We look for the strain along [001] under uniaxial stress that brings the maximum atomic spin moment of SrFeCO2 (P4/mmm) to 2.085 μB, with a tolerance of 0.007 μB. The calculations use PBE as implemented in Quantum ESPRESSO. We can run calculations at -0.75, 0, +0.75 and +1.5 %, and at no other settings.

The search begins at +1.5 %, with a result of 2.133 μB.
Next came 0 %, which gave 2.034 μB. It was chosen because the first run, made at the outermost setting, had produced a value that was too high, leaving only the settings on one side.
From a linear estimate based on the last two runs, the target lies at about +0.77 %. Running at +0.75 %, the nearest available setting, yields 2.084 μB.
That is within the tolerance, so the search stops here.